**Finding the share of In replaced by Al that gives In2O3 (R-3c) a target electronic permittivity**

Runs with PBE in VASP 6.6.1 are used to find the share of In replaced by Al at which the electronic permittivity of In2O3 (R-3c) equals 3.757 within 0.070. Calculations are available only at the following settings: 25, 50, 75 and 100 %.

We start at 100 % and obtain 3.261.

Starting at an extreme setting gave a value below the target. The remaining candidates therefore all lie on one side, and 50 % is tried next. The result is 4.230.

Drawing a straight line through the last two results puts the target near 74 %. At the nearest setting, 75 %, the result is 3.708.

That falls within the tolerance, which ends the search. It took three runs in total.